# Finding the biaxial strain in the (0001) plane that gives Ti4AlInC2 (P-6m2) a desired volume per atom

Calculations with PBEsol in VASP are used to determine the biaxial strain in the (0001) plane at which Ti4AlInC2 (P-6m2) reaches a volume per atom of 13.5 Å³, allowing a deviation of 0.1 Å³. Calculations are available only at -3, -1.5, 0, +1.5 and +3 %, so the answer can be given only in terms of these settings.

The search begins at -1.5 %, where the calculation yields 13.8 Å³. The value obtained so far is too high, and since stretching a crystal usually gives it more volume, the next run was placed at -3 %, which gave 13.5 Å³. No further calculation is required, as this result already lies within the tolerance.